At which strain along [001] under uniaxial stress does the minimum direct gap of BrF3 (Cmc2_1) equal 2.405 eV, within 0.004 eV? Calculations with PBEsol+D3 in GPAW settle it. The structures used here come from an earlier relaxation with r2SCAN+D3(BJ). Settings are fixed in advance. They are 0, +1, +2 and +3 %, and runs are possible at these only.

A first calculation at 0 % gives 2.455 eV. No setting lies past the one used first. That first value was too high. The search can therefore move in one direction only. It moves to +1 %, which gives 2.430 eV.

A straight line through the last two runs reaches the target at about +2.0 %. The nearest available setting is +2 %. It gives 2.403 eV. That is close enough to 2.405 eV. No further runs are needed.